### Finding the biaxial strain in the (001) plane that gives ZrN (rock salt) a target Fermi velocity

Target: a Fermi velocity of 9.91 ×10⁵ m/s ± 0.02 ×10⁵ m/s for ZrN (rock salt). The setting varied is biaxial strain in the (001) plane, and each run is a PBE calculation in VASP. The available settings are limited to -0.75, 0, +0.75 and +1.5 %.

At 0 %, the starting point, the result is 10.06 ×10⁵ m/s. The value is above the target. With only one point the direction is unclear, so +0.75 % is tried next, giving 9.92 ×10⁵ m/s. The result falls within the tolerance, which completes the search.